We set out to find which strain along [001] under uniaxial stress gives FeNiPt2 (P4/mmm) a mean nearest-neighbour distance of 2.697 Å, within 0.002 Å, by calculating with MACE-MPA-0 in MACE 0.3.16. The calculations can only be run at a fixed set of settings, however: -2.4, -1.2, 0, +1.2 and +2.4 %.

At 0 %, the starting point, the result is 2.680 Å.
Because stretching a crystal usually moves its atoms apart, a value that is too low points towards +2.4 %. Running that setting yields 2.698 Å.
Close enough to the target of 2.697 Å, that result ends the search.